Our question: at what strain along [001] under uniaxial stress does the minimum direct gap of BaTiO3 (P4mm) reach 3.91 eV, within 0.01 eV? We answer it with G0W0@LDA calculations in ABINIT. The structures used here were not relaxed with the same method. They had been relaxed with PBE first. The answer must come from the settings we can actually run. Those are -3, -2, -1 and 0 %, and only those.

The first run is at -2 %. It gives 3.84 eV.

Too low. We need a second point to see which way the value moves. At 0 % it is 3.97 eV.

A linear estimate gives about -0.9 %. We pick -1 %, the closest available setting. The run gives 3.91 eV.

This is close enough. At -1 % we get 3.91 eV, which meets the target. We needed three runs.

The runs above are summarised below. Read the table from top to bottom to follow the order of work.

| strain (%) | minimum direct gap (eV) |
|---|---|
| -2 | 3.84 |
| 0 | 3.97 |
| -1 | 3.91 |